Which of 14 crystals that contain nickel has a longitudinal speed of sound of 6.00 km/s, within 0.08 km/s? We calculate the longitudinal speed of sound one candidate at a time with SevenNet-l3i5 in SevenNet. Earlier calculations give the volume per atom of each candidate:

| candidate | volume per atom (Å³) |
|---|---|
| Al3Ni2Rh (P-3m1) | 12.657 |
| Ni6Pd2Si3Ge (Pm) | 12.253 |
| InNi3Sn2 (P6/mmm) | 17.561 |
| InNi2Bi (Pmn2_1) | 17.735 |
| NiPd3Ru2Si3 (Pm) | 13.714 |
| Ni6Ir2Si3Ge (Pm) | 12.229 |
| Ni5CuRu (P-6m2) | 11.486 |
| LaNi2Pt3 (Cmmm) | 17.317 |
| Fe2CoNi (Pmmm) | 11.429 |
| CoNiPt4 (P4/mmm) | 13.798 |
| NiPd5Ge3 (Amm2) | 14.963 |
| MnNiTe2 (R-3m) | 19.774 |
| Co3Ni2Ru (P-3m1) | 11.449 |
| LaNiPt4 (Cmmm) | 18.188 |

Earlier results show that crystals that contain nickel with a larger volume per atom mostly have a lower longitudinal speed of sound. The selection follows this trend.

The first candidate, Ni5CuRu, gives 5.34 km/s.

The value is too low. Fe2CoNi, with a smaller volume per atom (11.429 Å³), gives 6.12 km/s.

The value is too high. Co3Ni2Ru, with a larger volume per atom (11.449 Å³), gives 5.97 km/s.

This crystal is the one sought, and the search ends.